### Matching a desired mean nearest-neighbour distance within a set of crystals of three elements

The task is to pick, from 13 crystals of three elements, a crystal with a mean nearest-neighbour distance of 2.4468 Å within 0.0400 Å. We calculate the mean nearest-neighbour distance with mBEEF in VASP, one candidate at a time. The candidates and their known mean atomic mass are these:

```
candidate	mean atomic mass (u)
Al2W3Mo3 (R32)	111.7
AgGaS2 (I-42d)	60.4
BaScO3 (cubic perovskite)	46.1
Mg4TeSe3 (Pm-3m)	57.7
GaAlAs2 (R3m)	61.6
CuSiO3 (R3c)	27.9
GaAlAs2 (P-4m2)	61.6
TaW2Mo (Heusler)	161.1
PtRu2W (Amm2)	145.3
BaSnO3 (R-3)	60.8
HfNb5B4 (P4/m)	68.6
ScVO4 (I4_1/a)	26.6
NbAl2W5 (P-4m2)	133.3
```

Since earlier results for crystals of three elements show that a higher mean atomic mass mostly goes with a larger mean nearest-neighbour distance, this trend serves as a guide in the search. We begin with BaSnO3, which gives 2.1782 Å. Being below the target, this points to a higher mean atomic mass, so we try Al2W3Mo3 at 111.7 u. It yields 2.5316 Å. The value lies above the target, so the next candidate should have a lower mean atomic mass. We choose GaAlAs2 (R3m) (61.6 u) and obtain 2.4541 Å. This is the crystal we wanted, and the search ended after three runs.